For SrAlGeH (P3m1), we vary the biaxial strain in the (0001) plane and calculate the effective hole mass with PBEsol in ABINIT 10.8.3 until it meets 0.581 mₑ, within 0.002 mₑ. Only the settings -1, 0, +1 and +2 % are available for runs.

We start at +1 % and obtain 0.609 mₑ. To find the direction after a result above the target, we run at −1 % and obtain 0.577 mₑ. The next run goes to 0 %, inside the interval from −1 % to +1 % that contains the target. It returns 0.582 mₑ. With the result inside the tolerance around the target of 0.581 mₑ, the search finishes after three runs. Interpolating between the runs puts exactly 0.581 mₑ at about −0.20 %.

The table below gives each run in turn, in the order in which it was made.

| strain (%) | hole mass (mₑ) |
|---|---|
| 1 | 0.609 |
| −1 | 0.577 |
| 0 | 0.582 |